Here the goal is a lattice parameter c of 10.879 Å for MgGeP2 (I-42d), to within 0.020 Å, by adjusting the share of P replaced by As. I did the calculations with LDA in CP2K 2026.2. For this I'm restricted to runs at 0, 25, 50, 75 and 100 %.

My first run was at 0 %, which gives 10.502 Å. A run at one limit of the range gave a value that is too low. The search can only move inward from there. Next comes 25 %, with a result of 10.618 Å. From a linear estimate on the last two runs, the target should be at about 81 %. I went with 75 %, the nearest option, and it gives 10.869 Å. This is close enough to 10.879 Å, so no further runs were needed.